For LiZnP (half-Heusler), the band gap depends on the strain along [111] under uniaxial stress. We look for the setting that gives 1.857 eV, within 0.008 eV, using HSE06@PBE in GPAW 26.7.0. The atomic positions and cell shapes had already been relaxed with PBEsol. The present calculations start from those structures. The available settings are limited to -2.25, -1.5, -0.75 and 0 %. Other settings cannot be computed.

At 0 %, the starting point, the value comes out as 1.920 eV. The first setting tried was the outermost one available. The value it produced was too high. Only one direction is left open. The next run uses -1.5 % and returns 1.839 eV.

One side of the target is covered by -1.5 %, the other by 0 %. The next run, at -0.75 %, sits between them and gives 1.881 eV. No setting gives a result within the tolerance. The target, 1.857 eV, lies between the results for the neighbours -1.5 % and -0.75 %. The closer of these is -1.5 %, at 1.839 eV. If we interpolate linearly, the target would be reached at about -1.18 %.